### Searching among crystals of space group P4/mmm for a chosen maximum zone-centre phonon frequency without LO shift

Suppose we need a crystal with a maximum zone-centre phonon frequency without LO shift of 188.16 cm⁻¹, within 20.00 cm⁻¹, from a set of 17 crystals of space group P4/mmm. Calculations with SevenNet-l3i5 in SevenNet 0.13.0 are done for one candidate after another.

The table below lists the mean nearest-neighbour distance of each candidate, taken from earlier calculations.

\begin{tabular}{lr}
\hline
candidate & mean nearest-neighbour distance (Å) \\
\hline
Zr2CuPt & 2.851 \\
ZrHfSi2 & 2.693 \\
CoPt & 2.667 \\
Al5Co2Cu3 & 2.539 \\
TiZn2SiO6 & 1.944 \\
TiNbRu2 & 2.690 \\
Ti2SnPb3O9 & 2.150 \\
FeCo2Ni & 2.403 \\
YNbPb2O6 & 2.219 \\
TaCo2Ir & 2.635 \\
ZnPt & 2.698 \\
BaMnCu2 & 2.673 \\
LuAl2BiO6 & 2.018 \\
NiPd2Sn & 2.796 \\
Ba2TaCoO6 & 2.161 \\
Ba2TiTaO6 & 2.188 \\
BaHf2SnO6 & 2.253 \\
\hline
\end{tabular}

Earlier results help here. Among crystals of space group P4/mmm, those whose mean nearest-neighbour distance is larger mostly have a maximum zone-centre phonon frequency without LO shift that is lower, and this guides the choice.

We begin with LuAl2BiO6, which gives 763.31 cm⁻¹. The result is too high. Following the rule of thumb, we pick BaMnCu2, which has a larger mean nearest-neighbour distance of 2.673 Å, and obtain 212.04 cm⁻¹. The last two results, taken along a straight line, point to a mean nearest-neighbour distance of about 2.701 Å. Among those left, ZnPt with 2.698 Å is nearest, and it gives 184.05 cm⁻¹. The result agrees with 188.16 cm⁻¹ within the tolerance, so this is the crystal that was sought.